This problem asks for the biaxial strain in the (0001) plane that brings the in-plane stress of GaInSbP (R3m) to -0.84 GPa, within 0.20 GPa. Each run is a MACE-MPA-0 calculation in MACE. Only the settings -1.5, -0.75, +0.75 and +1.5 % are available for the runs.

A first run is made at -1.5 %. It gives -1.82 GPa. With the value too low, the choice of the next setting follows from physics: more stretching needs more tensile stress. The run at +0.75 % gives 0.85 GPa. A straight line through the last two runs reaches the target at about -0.67 %. The nearest available setting is -0.75 %, which gives -0.89 GPa. The result agrees with the target of -0.84 GPa within the tolerance, so the search is complete after three runs.